Goal: among 12 crystals that contain thorium, find one with a Fermi velocity of 3.47 ×10⁵ m/s within 0.10 ×10⁵ m/s. The Fermi velocity is computed with r2SCAN+SOC in the unnamed code for one candidate after another. I collected the mean nearest-neighbour distance of the candidates from earlier calculations in the following table.

| candidate | mean nearest-neighbour distance (Å) |
|---|---|
| ThIr (Cmcm) | 2.909 |
| ThLa (CsCl type) | 3.548 |
| ThAl (Cmcm) | 2.909 |
| ThSi2 (P6/mmm) | 2.637 |
| ThSi (P6_3/mmc) | 2.935 |
| ThRh3 (Cu3Au type) | 2.900 |
| ThGa (Cmcm) | 2.874 |
| ThSi (CsCl type) | 3.149 |
| ThSi2 (I4/mmm) | 2.746 |
| ThAu2 (P6/mmm) | 2.907 |
| ThSi (NiAs type) | 3.054 |
| ThPt3 (Cu3Au type) | 2.978 |

Earlier results for crystals that contain thorium show that those with a larger mean nearest-neighbour distance mostly have a lower Fermi velocity. This relation guides the choice among the candidates.

First run: ThGa, giving 3.77 ×10⁵ m/s.

That is too high, so the next candidate should have a larger mean nearest-neighbour distance. I chose ThIr, whose mean nearest-neighbour distance is 2.909 Å. It gives 5.95 ×10⁵ m/s.

This is against the rule of thumb: ThIr lies further from the target than before. Other factors besides mean nearest-neighbour distance play a part, so I keep searching. Since the result is above the target, I picked a crystal with a larger mean nearest-neighbour distance: ThSi (CsCl type), at 3.149 Å. It gives 3.50 ×10⁵ m/s.

That is within tolerance of the target, so this is the crystal the search was for.